We search 13 crystals that contain iodine for a formation energy of -1.28 eV/atom, within 0.07 eV/atom, calculating one candidate at a time with rev-vdW-DF2 in CP2K. The table lists the volume per atom of every candidate, taken from earlier calculations.

| candidate | volume per atom (Å³) |
|---|---|
| ScNbI2N2 (P-6m2) | 20.226 |
| WMoSb2I2 (P-6m2) | 25.718 |
| CsNaPdI2Br4 (I-4m2) | 34.009 |
| Rb2Ge2I3Cl3 (Pmmm) | 35.887 |
| CsRbPdIBr5 (Imm2) | 33.979 |
| Na2PdI2Br4 (I4/mmm) | 32.006 |
| Bi4Se4IBr3 (Pm) | 31.751 |
| Ag2PbBiI (P3m1) | 32.353 |
| K3BaSe2I (P4/mmm) | 43.566 |
| Cs3RbI4 (Im-3m) | 46.560 |
| BiI3 (P-31m) | 44.022 |
| Rb2Sr2I3Cl3 (Pmmm) | 43.793 |
| Ag2PbSbI (P3m1) | 31.172 |

The choice of candidate follows a pattern seen earlier for crystals that contain iodine. Where the volume per atom is larger, the formation energy is mostly lower. First comes K3BaSe2I, whose formation energy is -1.43 eV/atom. The last value is too low. A smaller volume per atom points to Rb2Ge2I3Cl3, at 35.887 Å³, which gives -1.26 eV/atom. That settles the search: this crystal is the one wanted.